### Finding the biaxial strain in the (0001) plane that gives SiO2 (P6_222) the wanted in-plane stress

For SiO2 (P6_222), I'm looking for the biaxial strain in the (0001) plane that gives an in-plane stress of 2.0 GPa ± 0.5 GPa, using BKS in LAMMPS. The runs are limited to the following settings: -3, -1.5, +1.5 and +3 %.

Starting at +3 % gives 4.6 GPa. The value so far is too high. Since more stretching needs more tensile stress, the next run goes to −1.5 %, which gives −2.4 GPa. A linear estimate gives about +1.3 %. The closest available setting is +1.5 %, with 2.3 GPa. Close enough to the target of 2.0 GPa. Done after three runs.

All runs described above are collected in the table below, in run order.

```
strain (%)  in-plane stress (GPa)
3                             4.6
−1.5                         −2.4
1.5                           2.3
```